Which of 13 crystals that contain niobium has a formation energy of −0.710 eV/atom, within 0.020 eV/atom? Candidates are calculated one at a time with PET-OMat-S in UPET 0.3.1. Known mean nearest-neighbour distances of the candidates, taken from earlier calculations:

```
candidate    structure  mean nearest-neighbour distance (Å)
TaNbC            P-3m1                                 2.19
Ti3NbSi2Ge2       Pmmm                                 2.62
Nb3V3Mn2           R3m                                 2.61
Ta3Nb2C5          Immm                                 2.24
Nb2MoSi6          C222                                 2.57
ScNbSi4           F222                                 2.60
NbW4MoC6         P-6m2                                 2.20
ZrNb2CN2          Imm2                                 2.22
TaNbC             P3m1                                 2.19
TaNbMoC3          Imm2                                 2.20
Nb4Pt3P8         P-4m2                                 2.53
TaNb3C2N2           Cm                                 2.11
Nb3Al3Ru2         Pmm2                                 2.68
```

Guiding the choice: in earlier results for crystals that contain niobium, those with a larger mean nearest-neighbour distance mostly had a higher formation energy.

Starting with NbW4MoC6, the result is −0.194 eV/atom.

Above target, so the next pick is TaNbC (P-3m1), whose mean nearest-neighbour distance, 2.19 Å, is smaller. Result: −0.574 eV/atom.

Too high. Next is TaNb3C2N2, which has a smaller mean nearest-neighbour distance (2.11 Å), giving −0.712 eV/atom.

Found it. This crystal meets the tolerance after three runs.